**Screening crystals of space group I4/mmm for a target maximum zone-centre phonon frequency without LO shift**

Among 10 crystals of space group I4/mmm, we look for a maximum zone-centre phonon frequency without LO shift of 205 cm⁻¹, allowing 20 cm⁻¹. Candidates are calculated one after another with SevenNet-0 in SevenNet 0.13.0. The table below lists the mean nearest-neighbour distance for every candidate, taken from earlier calculations.

```
candidate,mean nearest-neighbour distance (Å)
Co2PtSi6,2.3409
CeRu2Si2,2.5570
MgTi2O4,1.8381
Mg6CdO7,2.1033
Li3AsO4,1.9249
Mg6HgO7,2.0966
Mg6ZnO7,2.1236
ScGa2Ni2,2.4800
BaCrSb2,2.9938
Na2HgS2,2.5648
```

We are guided by a trend from earlier results for crystals of space group I4/mmm: a larger mean nearest-neighbour distance mostly comes with a lower maximum zone-centre phonon frequency without LO shift.

The first result, for ScGa2Ni2, is 276 cm⁻¹. To bring the value down, the search moves to a larger mean nearest-neighbour distance and takes CeRu2Si2 (2.5570 Å), which gives 351 cm⁻¹. Against expectation, CeRu2Si2 moved the result away from the target. The mean nearest-neighbour distance is clearly only part of the picture, and we continue. To bring the value down, the search moves to a larger mean nearest-neighbour distance and takes BaCrSb2 (2.9938 Å), which gives 195 cm⁻¹. That matches the target of 205 cm⁻¹, so this is the crystal sought.